Screening of films with (110) faces that contain oxygen for a target ionisation energy

To identify a crystal with an ionisation energy of 8.042 eV (tolerance 0.200 eV) among 13 films with (110) faces that contain oxygen, PBE0@PBE calculations were run in GPAW 26.7.0 for one candidate at a time. The geometries used here were taken from earlier relaxations with PBEsol. The table below gives the band gap for each candidate, as obtained in previous calculations.

```
candidate       crystal structure                    film  band gap (eV)
BaSrO2(110)                P4/mmm                   5.4 Å           3.65
SnSiO4(110)                C222_1                  15.3 Å           5.10
MgZnO2(110)                     –  8 Å, Zn at the surface           3.77
MgWO4(110)               I4_1/amd                   7.1 Å           6.28
Zn2SeO(110)                     –   8 Å, O at the surface           2.21
Mg2ZnGeO4(110)                  –  8 Å, Ge at the surface           3.68
Cd2As2O7(110)                   –  11 Å, O at the surface           4.48
SiGeO4(110)                C222_1                   5.0 Å           7.04
Mg2CdO3(110)               I4/mmm                   4.4 Å           3.52
In2Si2O7(110)                C2/m                  15.6 Å           4.91
Cd2As2SO6(110)                  –  11 Å, S at the surface           3.99
SiCO4(110)                 C222_1                  13.3 Å           5.95
HfSiO4(110)                 F-43m                   8.7 Å           3.28
```

The choice was guided by earlier results for films with (110) faces that contain oxygen, in which a larger band gap mostly went with a higher ionisation energy. The search began with Mg2CdO3(110), which gave 6.093 eV. Since the value fell short of the target, the next candidate had a larger band gap. This was In2Si2O7(110) (4.91 eV), which gave 9.060 eV. From the last two results, a straight line indicated a band gap of about 4.43 eV. Of the crystals not yet calculated, Cd2As2O7(110) (4.48 eV) was closest and gave 8.975 eV. The value was above the target. A crystal with a smaller band gap, Mg2ZnGeO4(110) at 3.68 eV, was calculated next and yielded 5.462 eV. Fitting a straight line to the last two points gave a band gap of roughly 4.27 eV for the target. The candidate nearest to this, Cd2As2SO6(110) (3.99 eV), gave 8.164 eV. This crystal was therefore the one sought, and the search ended.